# Tuning the minimum direct gap of ScZnInO4 (R3m) by biaxial strain in the (0001) plane

We run Quantum ESPRESSO with PBEsol at several values of the biaxial strain in the (0001) plane until the minimum direct gap of ScZnInO4 (R3m) lies within 0.01 eV of 1.70 eV. We restrict the calculations to the settings 0, +1, +2 and +3 %, since the setup admits no others.

We begin with a run at +1 %. It gives 1.84 eV. We are above the target and do not yet know the direction, so we probe 0 %. The result is 1.86 eV.

The direction is wrong. We switch to the other side with a run at +2 %, which yields 1.77 eV. From a linear estimate through the last two points, the target lies at about +3.6 %. At the nearest setting, +3 %, we find 1.70 eV. This is close enough to the target of 1.70 eV, and the protocol ends after four runs.

The following table records each run in the sequence in which it takes place.

```
strain (%)  minimum direct gap (eV)
1                              1.84
0                              1.86
2                              1.77
3                              1.70
```